The pressure is sought at which NaHF2 (R-3m) has an elastic constant C33 of 159.13 GPa, within 3.00 GPa, using calculations with PBEsol in VASP. No settings other than 0, 2, 4 and 6 GPa were accessible to the calculations.

The initial run at 4 GPa yields 139.16 GPa. With the value too low and only one run so far, a second run at 0 GPa is needed. It yields 98.81 GPa.

A straight line through the last two runs reaches the target at about 6.0 GPa. The nearest available setting, 6 GPa, gives 158.82 GPa. This falls within the tolerance, which concludes the search.